MnNi (CsCl type): finding the strain along [001] under uniaxial stress that gives the wanted uniaxial stress

For MnNi (CsCl type), which strain along [001] under uniaxial stress gives a uniaxial stress of 0.7 GPa? A result within 0.1 GPa counts. We find out with r2SCAN in the unnamed code. The calculations can be done at -2, -1, +1 and +2 %. No other settings are available.

Our first setting is −2 %. It gives −2.5 GPa.
With the value too low, we look to what we know: more stretching needs more tensile stress. This points to −1 %, which gives −1.1 GPa.
The linear estimate from the last two runs is about +0.3 %. The nearest setting is +1 %. There we get 0.7 GPa.
This is close enough to the target of 0.7 GPa, and we stop after three runs.

Below is a list of every run just described, kept in the order they were carried out.

```
strain (%)  uniaxial stress (GPa)
−2                           −2.5
−1                           −1.1
1                             0.7
```